Among 11 crystals of space group R3m, one with a density of 4.9 g/cm³ is sought. The tolerance is 0.2 g/cm³. Candidates are calculated one after another with r2SCAN+rVV10 in VASP.

Each candidate appears below with its known mean atomic mass.

```
candidate     mean atomic mass (u)
MgTe                          76.0
NbSnPbC                      107.7
Ga2CS                         45.9
MgTiO3                        24.0
AlGaAsN                       46.4
GePb2C2                      102.2
Ge3Bi2Te4Se2                 118.6
GeSb2Te2S2                    90.8
ZrTaCN                        74.5
MgZnO2                        30.4
InBAsP                        57.9
```

Among crystals of space group R3m, a higher mean atomic mass mostly goes with a higher density. The search uses this to pick candidates. The search starts with MgZnO2. The result is 4.3 g/cm³. The value is below the target. The next candidate should have a higher mean atomic mass. Ga2CS has 45.9 u, and it gives 4.8 g/cm³. The tolerance is met. The search ends after two runs.